The question considered here is which biaxial strain in the (0001) plane gives Ga3SbP2 (P3m1) a density of states near the Fermi level of 0.122 states/eV per atom, to within 0.004 states/eV per atom. It is answered with PBEsol calculations carried out in VASP. The set of settings at which calculations were possible is limited to -3, -2, -1 and 0 %.

The starting point is 0 %, for which the calculation returns 0.037 states/eV per atom.

A value that is too low at an extreme setting leaves only one direction open. Accordingly, -2 % was examined next, and it gave 0.075 states/eV per atom.

The direction was correct but the step too small. A further run at -3 % yields 0.120 states/eV per atom.

The result is therefore within the tolerance, and the search concludes.